Goal: a lattice parameter c of 11.417 Å for GePbO2 (Cm), within 0.020 Å, set by pressure. All runs are rev-vdW-DF2 calculations in VASP. Only the following settings are available for runs: 0, 0.5, 1 and 2 GPa.

The first run, at 2 GPa, gives 11.205 Å.

The value is too low. Since pressure usually shortens the lattice parameters, the next run uses 0.5 GPa, which gives 11.460 Å.

Next is 1 GPa, between 0.5 GPa and 2 GPa, which bracket the target. It gives 11.369 Å.

Look at 0.5 GPa and 1 GPa. No other setting lies between them. The target of 11.417 Å falls between their results. But both results miss the tolerance. So the search ends with 0.5 GPa as the closest, at 11.460 Å. Drawing a straight line between the two results gives about 0.74 GPa.